Among 9 crystals of space group F-43m that contain oxygen, the one with an effective hole mass of 0.955 mₑ is to be found, to within 0.070 mₑ. The candidates are calculated one at a time in GPAW with PBE.

For each candidate, the band gap has been calculated before. The values are as follows.

```
candidate,band gap (eV)
Ni4SiGeO8,0.8
BaCaMgTeO6,2.2
ZnAl4CdO8,3.1
LaMgTlMoO6,1.1
SrLaTlWO6,2.3
MgZnRh4O8,0.8
CaMgRh4O8,1.0
SrCaHfGeO6,4.2
LaScTiSnO6,2.4
```

The choice of candidates can be guided by earlier results for crystals of space group F-43m that contain oxygen. In those, the effective hole mass was mostly smaller when the band gap was larger.

First, BaCaMgTeO6 is calculated, and a value of 1.164 mₑ is found. The result lies above the target. For this reason LaScTiSnO6 is taken next, as its band gap is larger (2.4 eV). A value of 0.908 mₑ is obtained. With this crystal the target is reached, so no further candidates need to be calculated.